**Locating the share of Se replaced by Br at which Pt2Se3S (P3m1) attains a given distance to the site's neighbours**

For Pt2Se3S (P3m1), the share of Se replaced by Br is sought at which the distance to the site's neighbours equals 2.6497 Å to within 0.0090 Å. The calculations employ rev-vdW-DF2 and were run in VASP. Only the settings 0, 3.7, 8.33 and 16.67 % are open to calculation in the present work.

The initial run was made at 16.67 % and produced 2.7187 Å. The first run used the setting at one end of the range, and its value came out too high. That leaves only the settings on one side, so 8.33 % is tried next. It gives 2.6762 Å.

A straight line through the last two runs reaches the target at about 3.1 %. The nearest available setting is 3.7 %, which gave 2.6544 Å. The search is therefore complete, having required three runs in total.